**Finding the strain along [001] under uniaxial stress that gives FeSe2 (Pnnm) a chosen volume per atom**

The goal is the strain along [001] under uniaxial stress at which FeSe2 (Pnnm) has a volume per atom of 15.76 Å³, to within 0.02 Å³. Each run uses PBEsol in VASP. Calculations can be done for -2, -1, 0, +1 and +2 % and for no other setting.

The first run, at +1 %, gives 16.00 Å³.

So far the result is too high. We know that stretching a crystal usually gives it more volume. That points to -1 %, which gives 15.83 Å³.

A straight line through the last two runs reaches the target near -1.8 %. The nearest available setting is -2 %, which gives 15.76 Å³.

This is within the tolerance. The search ends.